Our task is to find, among 12 crystals of space group R3 that contain oxygen, a crystal whose band gap equals 2.584 eV within 0.200 eV. Calculations with revPBE in SIESTA 5.4.2 are carried out for one candidate at a time. The crystal structures used here had previously been relaxed with PBE. The table below gives the mean atomic mass of every candidate, which is known beforehand.

```
candidate   mean atomic mass (u)
TiMn2BiO6                  46.27
MnIn2FeO6                  43.64
MgZnSi2O6                  24.18
TiRu2BiO6                  55.50
NaLiTaNbO6                 39.98
TiFe2BiO6                  46.45
ScAlGa2O6                  30.74
AlFe2BiO6                  44.36
MgZnGe2O6                  33.09
MnFeSb2O6                  45.03
MgZnSn2O6                  42.31
Al3BiO6                    38.59
```

Since earlier results for crystals of space group R3 that contain oxygen show that a higher mean atomic mass mostly accompanies a smaller band gap, we let the mean atomic mass guide the choice.

The first candidate is MgZnSi2O6. Its band gap comes out as 4.510 eV. This is too high, so a crystal with a higher mean atomic mass is taken next: ScAlGa2O6, with a mean atomic mass of 30.74 u. It gives 3.872 eV. The last two results suggest, on a straight line, a mean atomic mass of about 43.98 u. We therefore calculate MnIn2FeO6, whose mean atomic mass of 43.64 u is the closest remaining, and obtain 0.000 eV. Joining the last two results by a straight line, we expect the target at a mean atomic mass of roughly 35.03 u. Among the candidates left, MgZnGe2O6 (33.09 u) is nearest, and its result is 2.840 eV. Since the value is too high, the next candidate should have a higher mean atomic mass. We choose Al3BiO6 (38.59 u), which gives 2.704 eV. This meets the requirement, and the search is complete after five runs.